### The mean nearest-neighbour distance of Mg2Al3GaO8 (C2/m) as a function of biaxial strain in the (100) plane

The goal is a mean nearest-neighbour distance of 1.862 Å for Mg2Al3GaO8 (C2/m), with a tolerance of 0.001 Å. We vary the biaxial strain in the (100) plane and calculate each case with PBE in VASP. The choice is restricted. Runs are possible at -2.4, -1.6, -0.8 and 0 %, and not at values in between.

A first calculation at 0 % gives 1.867 Å. Here the result is too high. Since stretching a crystal usually moves its atoms apart, we can tell where to look rather than guess. The next run uses -1.6 %, and it yields 1.858 Å.

Drawing a straight line through the last two results, we expect the target near -0.89 %. We run at -0.8 %, the closest setting available, and obtain 1.862 Å. We are now within the tolerance, and the search is complete.

All runs mentioned above are shown in the table below. Their order follows the order of the work.

```json
[
  {"strain (%)": 0, "mean nearest-neighbour distance (Å)": 1.867},
  {"strain (%)": -1.6, "mean nearest-neighbour distance (Å)": 1.858},
  {"strain (%)": -0.8, "mean nearest-neighbour distance (Å)": 1.862}
]
```